**Screening crystals that contain silicon by volume per atom**

Among 10 crystals that contain silicon, we look for a crystal whose volume per atom equals 16.28 Å³ within 0.50 Å³. Each candidate is calculated in turn with PBE in Quantum ESPRESSO.

For every candidate, the mean atomic mass is already known and appears in the following table.

```
candidate	structure	mean atomic mass (u)
ZrHfSi4	F222	64
SrSi2	CdI2 type	48
TiSi5N8	I-4	21
AlNi4Si	P-6m2	48
PdRuSi	P-62m	79
Mg2TiSiO6	Cm	22
TaSi2Ge3	P3m1	76
SiGeSn2C2N8	Pm	34
Zr2Pt2Si3Ge	Pm	91
CoNiSi4Ge2	Pm	47
```

We rely on earlier results for crystals that contain silicon, in which a higher mean atomic mass mostly accompanies a larger volume per atom, to select among the candidates.

For AlNi4Si, the first candidate, we obtain a volume per atom of 11.33 Å³. This is too low, so we turn to a crystal with a higher mean atomic mass: TaSi2Ge3, with 76 u, gives 22.93 Å³. A linear estimate from the last two points suggests a mean atomic mass near 60 u. The closest remaining candidate is ZrHfSi4, at 64 u, giving 16.44 Å³. With this result, the search finds the crystal that matches the target of 16.28 Å³.